Which of the 11 crystals that contain chlorine has a band gap of 6.9 eV, within 0.2 eV? To answer this, candidates were calculated one after another with G0W0@LDA in ABINIT 10.8.3. The geometries were taken from earlier relaxations performed with PBEsol. The following table gives the known mean atomic mass of each candidate.

| candidate | structure | mean atomic mass (u) |
|---|---|---|
| CaCl2 | Pnnm | 37.0 |
| CaCl2 | rutile | 37.0 |
| K2BrCl | P4/mmm | 48.4 |
| KCl | rock salt | 37.3 |
| Cs2BrCl | P4/mmm | 95.3 |
| RbBr2Cl | P4/mmm | 70.2 |
| CsSnBrCl2 | P4/mmm | 80.5 |
| BaICl | half-Heusler | 99.9 |
| AgCl | wurtzite | 71.7 |
| PbCl2 | fluorite | 92.7 |
| LiCl | rock salt | 21.2 |

Earlier data for crystals that contain chlorine suggest that the mean atomic mass and the band gap vary in opposite directions: where the mean atomic mass is higher, the band gap is mostly smaller. The choice of candidates followed this pattern.

We began with CaCl2 (Pnnm), for which the band gap was calculated to be 8.4 eV. Since the value was too high, K2BrCl was calculated next, its mean atomic mass of 48.4 u being higher. The result was 6.9 eV. As the value lies within the tolerance, this is the crystal sought, found after two runs.